Which value of the biaxial strain in the (001) plane gives SiC (zinc blende) the required birefringence

In this exercise we ask at which biaxial strain in the (001) plane the birefringence of SiC (zinc blende) reaches 0.010, within 0.003. We answer it with PBEsol calculations in VASP 6.6.1. The available settings are limited to -2, -1, 0, +1 and +2 %.

At 0 %, the first calculation gives 0.000. We are below the target and need a second point to find the direction. At +1 %, the result is -0.013.

Drawing a straight line through the last two points, we expect the target near -0.8 %. We run the closest setting, -1 %, and get 0.011. That is within the tolerance of the target, so no further runs are needed.

The table below lists every run described above, in the order in which it was made.

| strain (%) | birefringence, extraordinary less ordinary index |
|---|---|
| 0 | 0.000 |
| 1 | -0.013 |
| -1 | 0.011 |